Among 13 point defects in crystals that contain lanthanum, I looked for one with a defect formation energy of 8.9 eV, within 0.4 eV, calculating one at a time with MACE-MPA-0+D3(BJ) in MACE 0.3.16. Here is the outward shift of the neighbours for each candidate, taken from earlier calculations:

```
candidate   crystal structure                                                                 defect  mean outward shift of neighbours (Å)
LaCeO3                   P3m1                                           La vacancy, cell of 29 atoms                                 0.314
LaScNb2O8                 I-4                             Nb vacancy (site 1 of 2), cell of 23 atoms                                 0.424
NaLaBiI                P4/mmm                                     I-on-Bi antisite, cell of 32 atoms                                 0.101
BaLaAlO4                 I4mm                              O vacancy (site 1 of 3), cell of 34 atoms                                 0.206
La2SO2                  P-3m1                                           La vacancy, cell of 29 atoms                                 0.399
La3NbO7                  Cmcm                                           Nb vacancy, cell of 43 atoms                                 0.219
La3CuGeSe7               P6_3                             Se vacancy (site 3 of 3), cell of 23 atoms                                -0.391
La2SeO2                  C2/m  La vacancy, +1% biaxial strain in the (10-10) plane, cell of 29 atoms                                 0.340
LaAlO3                 I4/mcm                                    Al-on-La antisite, cell of 40 atoms                                -0.073
LaZnPO                 P4/nmm   O vacancy, −2.4% biaxial strain in the (001) plane, cell of 31 atoms                                 0.140
LaScSi2O7                  C2                              O vacancy (site 2 of 4), cell of 32 atoms                                -0.293
KLaCl4                   R-3m                             Cl vacancy (4-fold site), cell of 23 atoms                                 0.290
KLaTi2O6                 Amm2                                            K vacancy, cell of 39 atoms                                 0.023
```

To choose, I relied on what earlier results show for point defects in crystals that contain lanthanum: where the outward shift of the neighbours is larger, the defect formation energy is mostly higher too. I started with the Al-on-La antisite in LaAlO3, which gave 5.6 eV. To bring the value up, I chose the I-on-Bi antisite in NaLaBiI, with a larger outward shift of the neighbours of 0.101 Å, and it gave -1.4 eV. The result for the I-on-Bi antisite in NaLaBiI moved away from the target, against the rule of thumb, so the outward shift of the neighbours is clearly not all that counts. With the result too low, the Nb vacancy in LaScNb2O8 came next because of its larger outward shift of the neighbours (0.424 Å). It gave 12.0 eV. A straight line through the last two results puts the target at an outward shift of the neighbours of about 0.349 Å. Of the candidates left, the La vacancy in La2SeO2 comes nearest (0.340 Å), and it gave 9.1 eV. That puts it within the tolerance, so I stopped the search with this crystal.